## Finding a crystal with a set ionisation energy among films that contain phosphorus

Goal: find among 12 films that contain phosphorus a crystal whose ionisation energy is 3.396 eV, within 0.100 eV. Each candidate was calculated separately with PBEsol in Quantum ESPRESSO 7.5.

The table below lists the band gap of each candidate, taken from earlier calculations.

| candidate | crystal structure | film | band gap (eV) |
|---|---|---|---|
| MgCd2AsP(11-20) | P3m1 | 4.2 Å | 0.9 |
| SrCaPCl(110) | P4/mmm | 9.1 Å | 0.7 |
| AlGa2AsP2(010) | Imm2 | 3.9 Å | 1.8 |
| Mg2P2O7(110) | C2/m | 10.0 Å | 5.0 |
| In2AsP(11-20) | R3m | 4.2 Å | 1.6 |
| Al3As2P(11-20) | P3m1 | 9.9 Å | 0.7 |
| GaIn4As4P(010) | Imm2 | 8.4 Å | 0.8 |
| GaP(110) | – | 10 Å, P at the surface | 0.9 |
| Al2GaP2N(100) | Imm2 | 3.6 Å | 1.2 |
| AlPO4(100) | I-4 | 10.1 Å | 3.9 |
| GaIn3As2P2(010) | Cm | 10.4 Å | 0.9 |
| Na3PS4(001) | – | 14 Å, S at the surface | 2.4 |

We used a trend from earlier results for films that contain phosphorus: those with a larger band gap mostly have a higher ionisation energy.

1. For GaIn4As4P(010), the first candidate, the result was 4.885 eV.
2. This was too high, so a crystal with a smaller band gap came next: SrCaPCl(110), whose band gap is 0.7 eV. It gave 3.388 eV.

It was within the tolerance, so this crystal was the one sought and the search stopped.